Finding the pressure at which TaNbAsP (Imm2) reaches a target volume per atom

At which pressure does the volume per atom of TaNbAsP (Imm2) reach 15.646 Å³, within 0.040 Å³? We answer this with LDA calculations in VASP 6.6.1. We can only run the calculation at 0, 2.5, 5, 7.5 and 10 GPa. No other settings are available.

At 0 GPa, the first run gives 16.168 Å³. The last run gives a value that is too high. The next setting follows from the fact that pressure lowers the volume per atom. It is 2.5 GPa, and it gives 15.974 Å³. A straight line through the last two runs reaches the target at about 6.7 GPa. The nearest available setting is 7.5 GPa. It gives 15.618 Å³. This is close enough to 15.646 Å³. The search ends after three runs.

All runs described above are listed here in order.

```
pressure (GPa)  volume per atom (Å³)
0                             16.168
2.5                           15.974
7.5                           15.618
```